### Matching a desired minimum direct gap within crystals of space group Pm

Calculations with r2SCAN+rVV10 in VASP were performed for one candidate at a time, in order to identify among 10 crystals of space group Pm one whose minimum direct gap is 2.75 eV, within 0.05 eV.

For all candidates, the mean atomic mass is known in advance, as listed below.

```
candidate   mean atomic mass (u)
Ge8Se7S                     72.9
WMoO6                       47.0
HfPtSe2S2                   99.3
Sn4TeSe2S                   99.1
GeSnSe2                     87.3
Ge4TeSe2S                   76.0
ZnGeSn2O4                   54.9
WMoSeS3                     75.8
Pb4TeSe2S                  143.3
Mo4TeSe3S4                  73.0
```

Among crystals of space group Pm, a higher mean atomic mass has been found in earlier results to go mostly with a smaller minimum direct gap, and the choice of candidates was guided accordingly.

A value of 1.04 eV was obtained for the first candidate, GeSnSe2. As the value fell short of the target, WMoO6, whose mean atomic mass is lower at 47.0 u, was calculated next and gave 2.77 eV. The result matches the target of 2.75 eV, and the search among the crystals was ended.